Target: a volume per atom of 11.09 Å³ for Hf2Ta3V3C8 (Pm), within 0.03 Å³. The setting to vary is the biaxial strain in the (100) plane. All runs use PBEsol in SIESTA. The search is limited to 0, +1, +2 and +3 %. Runs cannot be made at any other setting.

The first run is at 0 %. It gives 10.59 Å³. The value so far is too low. It is known that stretching a crystal usually gives it more volume. The next setting is therefore +1 %. It gives 10.75 Å³. A straight line through the last two runs reaches the target at about +3.1 %. The nearest available setting is +3 %. It gives 11.09 Å³. The result meets the target of 11.09 Å³ within the tolerance. The search stops after three runs.